At what thickness of a film with (110) faces does the surface energy of AuW (CsCl type) come to -0.653 J/m², within 0.080 J/m²? Calculations with MACE-MPA-0 in MACE answer this. The computed data cover only the settings 4.5, 9, 13.6 and 18.1 Å.

At 4.5 Å the result is 0.986 J/m². Since the result at the extreme setting was already too high, the search continues on the one remaining side with 13.6 Å, which gives -0.081 J/m².

A further step, to 18.1 Å, yields -0.665 J/m². This is within the tolerance of the target, and the search ends.

The runs described above are listed below in the order performed.

| thickness (Å) | surface energy (J/m²) |
|---|---|
| 4.5 | 0.986 |
| 13.6 | -0.081 |
| 18.1 | -0.665 |